Task: among 14 crystals of the NiAs type, find one with a maximum zone-centre phonon frequency without LO shift of 153 cm⁻¹ ± 8 cm⁻¹. Each candidate is calculated separately with r2SCAN in VASP. The volume per atom of each candidate is known from earlier calculations:

| candidate | volume per atom (Å³) |
|---|---|
| PdTe | 21.8 |
| TiAs | 17.7 |
| TiS | 14.9 |
| PtSb | 20.9 |
| MgTe | 26.3 |
| PtPb | 22.4 |
| PbSe | 29.9 |
| PdBi | 22.7 |
| NiSb | 17.1 |
| TiBi | 23.9 |
| NiB | 8.4 |
| NbSe | 17.8 |
| PdSn | 20.2 |
| SnSe | 27.7 |

Among crystals of the NiAs type, a larger volume per atom has mostly gone with a lower maximum zone-centre phonon frequency without LO shift in earlier results, and the search uses this.

Starting with TiAs, the maximum zone-centre phonon frequency without LO shift comes out at 271 cm⁻¹. Above the target. Next is PdSn, whose volume per atom is larger at 20.2 Å³, with a result of 212 cm⁻¹. The linear estimate is a volume per atom of about 22.7 Å³. Of the remaining candidates, PdBi comes closest with 22.7 Å³, and it gives 175 cm⁻¹. Linear estimate: volume per atom ≈ 24.2 Å³. Closest remaining candidate: TiBi, at 23.9 Å³. Result: 221 cm⁻¹. TiBi gives a result further from the target than its volume per atom would suggest. The volume per atom is not all that counts, and the search goes on. Since that is too high, MgTe, with a larger volume per atom of 26.3 Å³, is next. Result: 309 cm⁻¹. MgTe breaks the rule of thumb: its result lies further from the target, so more than the volume per atom plays a part. Since that is too high, PbSe, with a larger volume per atom of 29.9 Å³, is next. Result: 147 cm⁻¹. This is the crystal that was looked for. Total: six runs.